For AlP (zinc blende), an isotopically pure lattice thermal conductivity at 300 K of 82.9 W/(m K) is targeted, with a tolerance of 0.4 W/(m K). The biaxial strain in the (001) plane is varied, and each setting is calculated with PET-OMAD-S in UPET. Only the settings -1.5, 0, +1.5 and +3 % are accessible in the calculations.

The initial setting is 0 %. It gives 86.0 W/(m K). This value is too high. A single run does not show which way to go, so a second run is made at -1.5 %. It gives 86.7 W/(m K). The search must go the other way. The run at +1.5 % gives 83.1 W/(m K). This value is within the tolerance. The search ends after three runs.

The complete set of runs is given below in the order of execution.

| strain (%) | lattice thermal conductivity at 300 K, single isotopes (W/(m K)) |
|---|---|
| 0 | 86.0 |
| -1.5 | 86.7 |
| 1.5 | 83.1 |